We searched 10 crystals of space group P4/mmm that contain bromine for one with a band gap of 2.642 eV, to within 0.060 eV. Candidates were calculated one after the other with PW91 in FLEUR. The geometries entering these calculations come from a prior relaxation with PBE.

Before the search, the mean atomic mass of each candidate was already available. It is listed below.

| candidate | mean atomic mass (u) |
|---|---|
| LuBi2BrO4 | 92.1 |
| GdBi2BrO4 | 89.9 |
| YBi2BrO4 | 81.3 |
| NdBi2BrO4 | 88.3 |
| CsPbBr2Cl | 107.1 |
| LaBi2BrO4 | 87.6 |
| SrLi4Te2Br2 | 58.9 |
| SrLi4S2Br2 | 37.7 |
| SrLi4Se2Br2 | 48.1 |
| TaBrO2 | 73.2 |

The choice is guided by earlier results for crystals of space group P4/mmm that contain bromine: those with a higher mean atomic mass mostly have a smaller band gap.

The search begins with NdBi2BrO4. Its band gap is 0.000 eV. Too low a value calls for a lower mean atomic mass. The next candidate is SrLi4S2Br2, at 37.7 u, and it gives 2.671 eV. The search is complete: this is the crystal being looked for.